**A target longitudinal speed of sound among crystals of space group P2_1/m**

There are 12 candidates, all crystals of space group P2_1/m. The goal is a longitudinal speed of sound of 6.464 km/s, with a tolerance of 0.100 km/s. Calculations use SevenNet-l3i5 in SevenNet, one crystal at a time. The volume per atom of every candidate is known from earlier calculations. It is listed below.

```
candidate  volume per atom (Å³)
CsLuSeS                    30.0
GeSn2N4                    15.8
VCo2PtSi2                  12.3
ZrHfSe4                    23.4
VCo2PdSi2                  12.4
ZrHfS4                     20.3
FeCoB2                      7.9
SiGeSnN4                   13.4
TaNb3N4                    11.1
ZrGeO4                     12.0
Hf2GeN4                    14.9
Ni2SiGe                    12.9
```

For crystals of space group P2_1/m, volume per atom and longitudinal speed of sound tend to move in opposite directions. Earlier results show a larger volume per atom mostly paired with a lower longitudinal speed of sound. This steers the choice.

The search starts with Ni2SiGe. The result is 5.636 km/s. The result is too low. Next is FeCoB2, with a smaller volume per atom (7.9 Å³). It gives 7.297 km/s. By a linear estimate, the target lies near a volume per atom of 10.4 Å³. The next candidate is TaNb3N4 (11.1 Å³), the closest left. It gives 6.527 km/s. This is the crystal sought. The search ends.